Task: find which of 12 crystals that contain fluorine has a minimum direct gap of 4.3 eV, within 0.1 eV. Minimum direct gap is calculated one candidate at a time with PBEsol in VASP.

Earlier calculations provide the following formation energies for the candidates.

```
candidate  structure  formation energy (eV/atom)
K2PbF4        I4/mmm                       -2.48
Rb2LiRhF6      P-3m1                       -2.40
LiBrF6           R-3                       -1.48
CsAs4F13         I-4                       -2.26
RbKCd2F6      P4/mmm                       -2.42
NaYF4           R-3m                       -3.68
BaCdF4          R-3m                       -2.96
SrHF          P4/nmm                       -2.26
SrCdF4        P4/nmm                       -3.05
CaClF         P4/nmm                       -3.23
SrAgSF        P4/nmm                       -2.07
LiMg5O3F5        R3m                       -3.06
```

Among crystals that contain fluorine, a higher formation energy has mostly gone with a smaller minimum direct gap in earlier results. The search uses this to choose candidates.

First run: SrHF, giving 2.7 eV. The result is below target. Next is BaCdF4, with a lower formation energy of -2.96 eV/atom, giving 4.3 eV. The result lies within the tolerance, so the search stops at this crystal.